This section seeks the pressure that brings the lattice parameter a of SrCaTi2O6 (I-42m) to 5.364 Å, within 0.003 Å. The calculations are done with PET-MAD-S 1.6+D3(BJ) in UPET 0.3.1. Only the settings 0, 2, 4 and 6 GPa were available for the runs.

With 0 GPa as the first setting, the result is 5.409 Å.
It is known that pressure usually shortens the lattice parameters. With the present value too high, the next run therefore uses 2 GPa, which yields 5.387 Å.
A straight line through the last two runs reaches the target at about 4.1 GPa. The nearest available setting is 4 GPa, and it gives 5.366 Å.
With this value inside the tolerance, the search is complete after three runs.